**A search among crystals of space group R-3m for a chosen volume per atom**

Among 11 crystals of space group R-3m, a crystal with a volume per atom of 25.1 Å³, within 0.6 Å³, was sought. Candidates were calculated one after another with PBE+D3(BJ) in VASP 6.6.1. The table below gives the mean atomic mass of every candidate, which was known beforehand.

| candidate | mean atomic mass (u) |
|---|---|
| P5Br2 | 45 |
| ZnBr2 | 75 |
| VMn3O8 | 29 |
| BiTe | 168 |
| BiSb3Te6 | 134 |
| As8S9 | 52 |
| CdPbI4 | 138 |
| LiBiBr4 | 89 |
| LiZr4N4Cl4 | 44 |
| Sb10Se3 | 112 |
| Bi4Se3 | 153 |

Among crystals of space group R-3m, earlier results had shown that a higher mean atomic mass was mostly accompanied by a larger volume per atom. I used this to choose the next candidate.

First, CdPbI4 was calculated, with a result of 38.4 Å³. To bring the value down, the search moved to a lower mean atomic mass: As8S9, with 52 u, gave 20.0 Å³. A straight line through the last two results gave about 76 u for the mean atomic mass at the target. The candidate left closest to this was ZnBr2, at 75 u, and it gave 25.2 Å³. With this result the crystal being looked for had been found, after three runs.